Data for PtSn (NiAs type): distance to the site's neighbours against share of Pt replaced by Ag

Calculations with PBE in VASP were used to determine the share of Pt replaced by Ag at which the distance to the site's neighbours of PtSn (NiAs type) reaches 2.8948 Å, within 0.0060 Å. No settings other than 0, 6.25, 12.5 and 25 % were considered in the calculations.

The first run, at 12.5 %, gives 2.8349 Å. This is too low, and the direction cannot be told from one run, so a second run is made at 0 %, giving 2.7749 Å. The last two runs, joined by a straight line, place the target at about 25.0 %. At 25 %, the nearest setting available, 2.8912 Å is obtained. The deviation from the target is within the tolerance. The search was therefore closed.